The search covers 12 crystals of space group Cc, looking for a minimum direct gap of 2.8 eV within 0.1 eV. I calculated the minimum direct gap for one candidate at a time, with LDA in GPAW 26.7.0. Before these calculations, the structures were relaxed with PBE, which is a different method from the one used for the values here. The mean atomic mass of every candidate was known beforehand. Here it is:

| candidate | mean atomic mass (u) |
|---|---|
| Li2GeS3 | 30 |
| BiSbS3 | 85 |
| Si2GeN4 | 26 |
| BaLiB3S6 | 34 |
| TiWO5 | 45 |
| Si3Ge3N8 | 30 |
| SiO2 | 20 |
| Al2GaP3 | 36 |
| GeO2 | 35 |
| BiSbSe3 | 114 |
| HfSi2N4 | 42 |
| BiSbTe3 | 143 |

Earlier results for crystals of space group Cc show that those with a higher mean atomic mass mostly have a smaller minimum direct gap. That gives a sensible way to choose which candidate to try. The search begins with SiO2. Its minimum direct gap is 5.4 eV. That is too high, so the next candidate should have a higher mean atomic mass: BiSbS3, with a mean atomic mass of 85 u. It gives 1.4 eV. That is too low, so the next candidate should have a lower mean atomic mass: TiWO5, with a mean atomic mass of 45 u. It gives 2.1 eV. Too low, so the next choice is a crystal whose mean atomic mass is lower. That is Si2GeN4, at 26 u, and it comes out at 3.3 eV. A linear estimate from the last two runs gives a mean atomic mass of roughly 34 u. The nearest crystal still available is BaLiB3S6 (34 u), with a result of 2.8 eV. This crystal is the answer, since its result is within the tolerance of the target.